The transverse strain of Zn3Ni3Au2 (P-4m2) as a function of strain along [001] under uniaxial stress: locating the target

We want the strain along [001] under uniaxial stress at which the transverse strain of Zn3Ni3Au2 (P-4m2) comes to -0.581 %, give or take 0.060 %, and we are finding it with r2SCAN in VASP. The available settings are -1.5, -0.75, +0.75 and +1.5 %, and nothing in between can be run.

The first run, at -0.75 %, gives 0.297 %.
So far the result is too high. Since a crystal that is stretched in one direction usually shrinks across it, we moved to +1.5 % next, and that gave -0.581 %.
This is close enough to the target of -0.581 %, and we stop after two runs.